**Screening crystals of four elements for a wanted minimum direct gap**

Which of these 12 crystals of four elements reaches a minimum direct gap of 5.07 eV (within 0.20 eV)? We check one candidate after another with B3LYP calculations in VASP 6.6.1. These calculations start from structures that had already been relaxed with PBE.

The table below gives the mean atomic mass of each candidate, which is known beforehand.

```
candidate           mean atomic mass (u)
In8Sb3As3P2 (P3m1)                  98.2
Ga8Sb3As3P2 (P3m1)                  75.6
AlGaBN3 (P3m1)                      24.9
MgTi2GeO6 (R3)                      28.9
Al8Sb3As3P2 (P3m1)                  54.2
Ba2TiPbO6 (P4/mmm)                  62.6
TiSnPb2O6 (Pmm2)                    67.7
Al2GaSb2As (P3m1)                   73.7
BaCaZr2O6 (P4/mmm)                  45.6
Ba2ZrTiO6 (P4/mmm)                  51.0
LaZnSbO (P4/nmm)                    85.5
Cd3TeSeS (P3m1)                     96.0
```

In earlier results for crystals of four elements, the crystals with a smaller minimum direct gap were mostly the ones with a higher mean atomic mass, so we use the mean atomic mass to guide the search. The first candidate is Al8Sb3As3P2, and its minimum direct gap comes out as 1.29 eV. Since that falls short, we go for a lower mean atomic mass. AlGaBN3, with a mean atomic mass of 24.9 u, gives 4.98 eV. This crystal meets the target of 5.07 eV within the tolerance, and the search ends.